Here we have 8 crystals that contain phosphorus, and we look for one with a mean nearest-neighbour distance of 2.585 Å, within 0.030 Å. The mean nearest-neighbour distance is calculated for one candidate at a time with PBEsol in VASP 6.6.1. We already have the mean atomic mass for all candidates, as listed here:

<table>
<tr><th>candidate</th><th>structure</th><th>mean atomic mass (u)</th></tr>
<tr><td>Ga7As2P3N2</td><td>Cm</td><td>54</td></tr>
<tr><td>GaB2PN2</td><td>Cm</td><td>25</td></tr>
<tr><td>Al3Ga4P3N4</td><td>Cm</td><td>36</td></tr>
<tr><td>Nb4As3PO16</td><td>P1</td><td>37</td></tr>
<tr><td>W3P</td><td>I-42m</td><td>146</td></tr>
<tr><td>RbPF6</td><td>R-3</td><td>29</td></tr>
<tr><td>La2PTe</td><td>P4/mmm</td><td>109</td></tr>
<tr><td>AlGa4P5</td><td>I-4m2</td><td>46</td></tr>
</table>

For crystals that contain phosphorus, a higher mean atomic mass mostly goes with a larger mean nearest-neighbour distance, as earlier results show. That helps us decide which candidate to try.

Our first candidate, GaB2PN2, gives 1.546 Å. Since the result is too low, the next candidate should have a higher mean atomic mass. We take La2PTe (109 u) and get 3.094 Å. That is too high, so next we try a crystal with a lower mean atomic mass: Ga7As2P3N2, whose mean atomic mass is 54 u. It gives 2.190 Å. Here the search comes to an end without a hit. To see why, look at the range: based on what we have computed and the rule behind the search, the mean atomic mass should sit between 54 u and 109 u. Every candidate still left lies outside it. Of the crystals we did compute, Ga7As2P3N2 came closest, with 2.190 Å.